Exercise: the share of P replaced by Sb that gives In5As3P2 (C2) a chosen volume per atom

At what share of P replaced by Sb is the volume per atom of In5As3P2 (C2) equal to 29.266 Å³, within 0.200 Å³? We answer with PBEsol runs in VASP 6.6.1. The available settings are limited to 0, 25, 50, 75 and 100 %.

A first run at 0 % yields 27.108 Å³. Since the first run sat at the end of the range and came out too low, the search can move in one direction only. Step: 50 %, giving 28.851 Å³. Still short of the target in the right direction, we move further to 75 %. It yields 29.775 Å³. The search ends without a match: 50 % and 75 % are neighbouring settings whose results bracket 29.266 Å³, yet both miss the tolerance. Closest is 50 % (28.851 Å³). Linear interpolation places 29.266 Å³ at about 61 %.